Target minimum direct gap of BaTiO3 (Amm2): scan over pressure

The question was at which pressure the minimum direct gap of BaTiO3 (Amm2) would come to 3.90 eV, with a tolerance of 0.04 eV. Calculations with HSE06 in VASP were used to answer it. The calculations started from crystal structures that had been relaxed with PBE. Only the settings 0, 3, 6 and 9 GPa were accessible to the calculations.

Starting at 0 GPa, the calculation returned 4.40 eV. The first result, obtained at the end of the available range, was too high. Only one direction was left to search, and 3 GPa was tried next. It gave 4.12 eV.

From the last two runs, a linear estimate placed the target near 5.4 GPa. We used the closest available setting, 6 GPa, and obtained 3.89 eV. This was close enough to the target, and we stopped the search at that point.